Target: band gap of 1.644 eV, within 0.100 eV, among 14 crystals that contain arsenic. Method TASK, program GPAW 26.7.0, one candidate per run. The calculations used structures previously relaxed with PBEsol. Candidates and their mean atomic masses, known in advance:

```
candidate              mean atomic mass (u)
SrGa2As2 (P2_1/c)                     75.38
PtAsN (P2_13)                         94.67
CaZn2As2 (P-3m1)                      64.14
Al2GaAs3 (I-4m2)                      58.08
GaAs (zinc blende)                    72.32
B3Sb2As (Imm2)                        58.48
LiZnAs (half-Heusler)                 49.08
AlIn2As3 (Cc)                         80.23
Mg3AsH3 (Pm-3m)                       21.55
Ca6AsP2I3 (C2/m)                      63.17
NbAs (I4_1md)                         83.91
Sc2AsPO8 (I-4m2)                      26.98
SrCdAsBr (Pmm2)                       88.71
CaBe2As2 (P-3m1)                      41.59
```

Previous results show that, for crystals that contain arsenic, the mean atomic masses and band gaps mostly move in opposite directions: a higher mean atomic mass goes with a smaller band gap. The choice was made accordingly. First run, LiZnAs: band gap 1.994 eV. This is too high, so a crystal with a higher mean atomic mass is taken next: Al2GaAs3, with 58.08 u. It gives 2.365 eV. The result for Al2GaAs3 moved away from the target, against the rule of thumb. The mean atomic mass is therefore not all that counts. The search is continued. Since the result is too high, GaAs follows, its mean atomic mass being higher at 72.32 u. It gives 1.632 eV. This result meets the target of 1.644 eV, so the crystal sought has been found, after three runs.